## Search over strain along [0001] under uniaxial stress for a target mean nearest-neighbour distance in Ti3V2Ge3 (P6_3/mcm)

The aim is to find the strain along [0001] under uniaxial stress at which the mean nearest-neighbour distance of Ti3V2Ge3 (P6_3/mcm) reaches 2.5712 Å, within 0.0006 Å. This is determined by calculations with PBE in CP2K. Of all conceivable settings, runs are possible only at -1.6, -0.8, 0, +0.8 and +1.6 %.

The search was started at 0 %, where a value of 2.5648 Å was obtained. As the result is too low and stretching a crystal usually moves its atoms apart, the search was moved accordingly. With +1.6 %, 2.5710 Å was obtained. This is within the tolerance of the target, and the search was ended after two runs.